The question to be answered is at which pressure the mean nearest-neighbour distance of InAgSe2 (I-42d) reaches 2.57 Å, within 0.01 Å. It is answered by calculations with PBE in GPAW. Only a limited set of settings is available for the calculations, namely 0, 1.5, 3 and 6 GPa.

A first run is made at 0 GPa, and a value of 2.65 Å is obtained. It is known that pressure usually brings the atoms closer together. With the current value too high, the setting is therefore moved to 3 GPa, and 2.60 Å is obtained. From a linear estimate based on the last two results, the target should be reached near 4.8 GPa. The run is therefore made at 6 GPa, the closest setting available, and 2.57 Å is obtained. The target of 2.57 Å is thus met within the tolerance, and the search is complete after three runs.